The target is a mean nearest-neighbour distance of 2.545 Å ± 0.001 Å for Al2CoRu (P4/mmm). The strain along [110] under uniaxial stress is varied, and each setting is evaluated with PET-OMat-S in UPET 0.3.1. Only the settings -1, 0, +1 and +2 % can be used for the runs.

An initial calculation at -1 % resulted in 2.541 Å. As the result is too low and stretching a crystal usually moves its atoms apart, the search was moved accordingly. With +1 %, 2.549 Å was obtained. A linear estimate from the last two results places the target near 0.0 %. The closest available setting is 0 %, which gave 2.545 Å. This is within the tolerance of the target, and the search was ended after three runs.

The runs are summarised below in chronological order.

<table>
<tr><th>strain (%)</th><th>mean nearest-neighbour distance (Å)</th></tr>
<tr><td>-1</td><td>2.541</td></tr>
<tr><td>1</td><td>2.549</td></tr>
<tr><td>0</td><td>2.545</td></tr>
</table>